A search was made among 12 crystals of three elements for an electronic permittivity of 10.44, within 0.10, with each candidate calculated in turn using PBEsol in Quantum ESPRESSO. The table below gives the band gap of every candidate, as known from previous calculations.

| candidate | band gap (eV) |
|---|---|
| Cs3RbH4 (Pm-3m) | 1.6 |
| Mg2SO (P4/mmm) | 3.1 |
| LaIO (P4/nmm) | 3.3 |
| BiVO4 (I4_1/amd) | 2.6 |
| Ca2BiI (P3m1) | 1.4 |
| Ti2CN4 (P-3m1) | 0.9 |
| SrBrF (P4/nmm) | 5.0 |
| Ge2SiN4 (R3m) | 1.9 |
| Cs3KF4 (Pm-3m) | 5.2 |
| MgSiN2 (I-42d) | 3.4 |
| Ge2SiN4 (Imma) | 2.3 |
| MgZn3Se4 (I-42m) | 1.5 |

Among crystals of three elements, a larger band gap had been found mostly to go with a lower electronic permittivity in earlier results. The search made use of this trend. The first calculation, for Cs3RbH4, yielded 3.21. As the value fell short of the target, the next candidate was Ti2CN4, whose band gap was smaller at 0.9 eV. The result was 10.38. With this result the search was complete, as the crystal met the target.